Finding the pressure that gave YPtSb (half-Heusler) a set volume per atom

Calculations with PBEsol in VASP were used to find the pressure that brought the volume per atom of YPtSb (half-Heusler) to 22.793 Å³, within 0.020 Å³. We could run the calculations at 0, 0.5, 1, 1.5 and 2 GPa, and at no other settings.

A first calculation at 1.5 GPa gave 22.889 Å³.

So far the result was too high. It is known that pressure lowers the volume per atom. On that basis 2 GPa was chosen next. It gave 22.793 Å³.

That met the target within the tolerance. The search was closed after two runs.